Finding the biaxial strain in the (001) plane that gives Ta2CoO6 (C2/m) the wanted volume per atom

The aim is to locate the biaxial strain in the (001) plane for which Ta2CoO6 (C2/m) has a volume per atom of 11.91 Å³, accurate to 0.01 Å³, and VASP calculations at the PBEsol level serve this purpose. Calculations are available only at -2.4, -1.6, -0.8 and 0 %, so the answer has to be drawn from these settings.

The first run, at 0 %, gives 12.01 Å³.

The result so far was too high, and since stretching a crystal usually gives it more volume, the next run used −1.6 %, which gave 11.81 Å³.

Drawing a straight line through the last two points suggests roughly −0.80 %, so the run is made at the nearest setting, −0.8 %, which yields 11.91 Å³.

This lies within the tolerance, and the search ended there.